# Choice of strain along [0001] under uniaxial stress for a target volume per atom of ScTe (P6_3/mmc)

We search for the strain along [0001] under uniaxial stress that brings the volume per atom of ScTe (P6_3/mmc) to 25.51 Å³, within 0.01 Å³, using r2SCAN calculations in GPAW. Only the settings 0, +1, +2 and +3 % are accessible to the calculations.

At 0 %, the first run yields 25.34 Å³. The result so far is too low. The search continues on the side indicated by the fact that stretching a crystal usually gives it more volume, with +2 % giving 25.45 Å³. A linear estimate from the last two runs gives about +3.1 %. The closest setting available is +3 %, which yields 25.51 Å³. This is within tolerance of the target, 25.51 Å³, and the search ends after three runs.

The runs described above are collected below in the order performed.

| strain (%) | volume per atom (Å³) |
|---|---|
| 0 | 25.34 |
| 2 | 25.45 |
| 3 | 25.51 |